For Al2Ga3In3As8 (P3m1), the biaxial strain in the (0001) plane is varied until the in-plane stress comes within 0.30 GPa of 2.81 GPa, with each setting calculated in GPAW 26.7.0 at the PBE level. Runs are restricted to the settings -2.4, -1.2, +1.2 and +2.4 %.

The initial setting is -2.4 %, for which the calculation gives -3.31 GPa. So far the result is too low. It is known that more stretching needs more tensile stress. The search is therefore moved to -1.2 %, and -1.56 GPa is obtained. To continue the change that moved the value toward the target, the next run is placed at +1.2 %. The result is 1.52 GPa. The last two runs are joined by a straight line, which meets the target at roughly +2.2 %. A run at +2.4 %, the nearest available setting, yields 2.84 GPa. With this result inside the tolerance, the search is complete after four runs.